### Finding among crystals that contain oxygen a crystal with a target band gap

We searched among 15 crystals that contain oxygen for one with a band gap of 4.863 eV, within 0.300 eV, calculating the band gap of one candidate at a time with HISS in the unnamed code. Before these calculations, the crystal structures had been relaxed with r2SCAN+rVV10. For every candidate, the mean atomic mass had been known beforehand. The table below gave it.

| candidate | structure | mean atomic mass (u) |
|---|---|---|
| MoO3 | P2_1/m | 35.99 |
| SnO | Pmn2_1 | 67.35 |
| AgPbBrO | P4/nmm | 102.74 |
| SeO2 | P2_12_12_1 | 36.99 |
| PdN2O6 | P2_1/c | 25.60 |
| NiO | rock salt | 37.35 |
| CO2 | fluorite | 14.67 |
| PbO | P4/nmm | 111.60 |
| PbO | P6_3mc | 111.60 |
| CO2 | Cmce | 14.67 |
| CO2 | P4_2/mnm | 14.67 |
| NiO2 | CdI2 type | 30.23 |
| CoMoTeO6 | P2_12_12 | 42.05 |
| ZnMoO4 | C2/c | 37.55 |
| CO2 | R-3c | 14.67 |

For crystals that contain oxygen, earlier results indicated that a higher mean atomic mass mostly went with a smaller band gap. We used this to choose among the candidates. The search started with CoMoTeO6. Its band gap was 4.180 eV. The last value fell short of the target, so MoO3, with its lower mean atomic mass of 35.99 u, was calculated next, giving 3.914 eV. Against expectation, MoO3 took the result further from the target. This showed that more than mean atomic mass was involved, and the search continued. Since the value was below the target, the search moved to a lower mean atomic mass with PdN2O6, at 25.60 u, which gave 4.721 eV. This crystal met the target within the tolerance, and the search ended after three runs.